## Matching a required mean nearest-neighbour distance within crystals of space group Cm

Sought: one of 8 crystals of space group Cm with a mean nearest-neighbour distance of 2.43 Å, within 0.01 Å. Candidates are calculated one at a time with TPSS in VASP. Known mean atomic mass of the candidates:

| candidate | mean atomic mass (u) |
|---|---|
| GaIn5As4P2 | 83.8 |
| AlGaIn4As6 | 83.8 |
| Ga5As4P | 67.9 |
| In5As4P | 90.5 |
| ScGa3O6 | 35.0 |
| GaIn5Sb3As3 | 102.8 |
| Al5As4P | 46.6 |
| AlIn2As2P | 72.9 |

The choice is guided by earlier results for crystals of space group Cm: a higher mean atomic mass usually comes with a larger mean nearest-neighbour distance.

For In5As4P, the first candidate, the mean nearest-neighbour distance is 2.63 Å. Too high. Next is a crystal with a lower mean atomic mass: AlIn2As2P, at 72.9 u. It gives 2.48 Å. Following a linear estimate, the target should lie at a mean atomic mass of about 67.0 u. No remaining crystal is closer to this than Ga5As4P, at 67.9 u. Its result is 2.43 Å. That is close enough to the target, and this crystal is the one looked for.